Among 11 tellurium-doped crystals that contain selenium, one with a gap between filled and empty levels of 0.7 eV (tolerance 0.1 eV) is sought. Each candidate is calculated in turn at the PBE level in VASP. Values of distance to the site's neighbours for each candidate, from earlier calculations, are listed below.

```
candidate	crystal structure	defect	mean distance to neighbours (Å)
Sn2SeS3	R-3m	Te-doped, cell of 24 atoms	2.9103
ZnCdSe2	P3m1	Te-doped, cell of 36 atoms	2.7392
MgZn4Se4S	R3m	Te-doped, cell of 30 atoms	2.6837
Li4PbSe2I2	P4/mmm	Te-doped, cell of 36 atoms	2.8541
Cd4Se3S	P-43m	Te-doped, cell of 32 atoms	2.8302
Hf2SnSe3S3	–	Te-doped, sheet, cell of 27 atoms	2.9209
Na5H7Se4O18	P-1	Te-doped, cell of 34 atoms	1.8512
Mg2SeS	P-4m2	Te-doped, cell of 32 atoms	2.7436
Pb2SeS	R-3m	Te-doped, cell of 28 atoms	3.2052
Zn2CdSe3	P3m1	Te-doped, cell of 24 atoms	2.6420
Hf2Si2SeS	P4mm	Te-doped, cell of 24 atoms	2.9429
```

The selection uses a trend from earlier results for tellurium-doped crystals that contain selenium: where the distance to the site's neighbours is larger, the gap between filled and empty levels is mostly smaller.

For Te-doped Na5H7Se4O18, the first candidate, the calculated gap between filled and empty levels is 2.5 eV. The result exceeds the target. The next candidate has a larger distance to the site's neighbours: Te-doped Zn2CdSe3 (2.6420 Å), which gives 0.7 eV. The result matches the target, which identifies this crystal as the one sought and ends the search.